Finding the pressure at which LaBr3 (P6_3/m) reaches a target volume per atom

Which pressure gives LaBr3 (P6_3/m) a volume per atom of 31.75 Å³, within 0.10 Å³? Runs with r2SCAN in VASP are carried out until this is settled. Each run must use one of the following settings: 0, 1, 2 and 3 GPa.

At 3 GPa, the calculation yields 29.22 Å³. The value obtained so far is too low. Since pressure lowers the volume per atom, the next run uses 2 GPa, which gives 29.93 Å³.

A linear estimate from the last two runs places the target near -0.6 GPa. We therefore run at 0 GPa, the closest setting available, and obtain 31.76 Å³. This result lies within the tolerance of the target, and the search ends here.